Which of 12 films that contain boron has a density of states near the Fermi level of 0.884 states/eV per atom, within 0.030 states/eV per atom? The density of states near the Fermi level is calculated with PBE in VASP, one candidate at a time. Values of mean nearest-neighbour distance for the candidates are known from earlier calculations and are given in the following table.

```
candidate         crystal structure                     film  mean nearest-neighbour distance (Å)
Mo3B2(100)                   P4/mbm                    6.0 Å                                2.099
B2AsN(010)                     C2/m                    3.9 Å                                1.548
Ti2SiB(110)                       –    7 Å, B at the surface                                2.276
Pt2B(10-10)                P6_3/mmc                    7.6 Å                                2.139
Ga2B5N7(110)                      –   9 Å, Ga at the surface                                1.611
FeCoB(010)                     Pbcm                   10.1 Å                                2.059
Li3Si2B3C13(010)                  –  12 Å, Si at the surface                                1.596
Fe2CoNiB2(110)                 Fmm2                    3.6 Å                                1.966
VB2(11-20)                   P6/mmm                    7.5 Å                                1.898
FeCoB2(010)                    Amm2                    7.2 Å                                1.935
YNi2B2C(100)                 I4/mmm                    7.1 Å                                1.835
VB(110)                   rock salt                    6.1 Å                                2.087
```

Among films that contain boron, earlier results indicate that a larger mean nearest-neighbour distance mostly goes with a higher density of states near the Fermi level. The choice of candidates was guided by this.

For VB(110), taken first, the density of states near the Fermi level is found to be 1.024 states/eV per atom.

The value exceeds the target. A smaller mean nearest-neighbour distance is chosen, that of Fe2CoNiB2(110) (1.966 Å), giving 0.858 states/eV per atom.

This matches the target within the tolerance, and the search ends with this crystal.